I looked for the pressure at which ZnTe (zinc blende) has a width of the top valence band of 2.18 eV, within 0.04 eV. The runs used PBE in the unnamed code. Keep in mind that the settings are limited to -2, -1, 0, 3, 7, 15, 30, 50, 75 and 100 GPa.

First I tried 50 GPa. The result was 4.98 eV. That was above the target, and one run can't show the direction. A second run at 3 GPa gave 2.70 eV. Drawing a straight line through the last two points gives about −7.7 GPa. The closest I could run was −2 GPa, which gave 2.21 eV. This lies within the tolerance of the target. The search took three runs.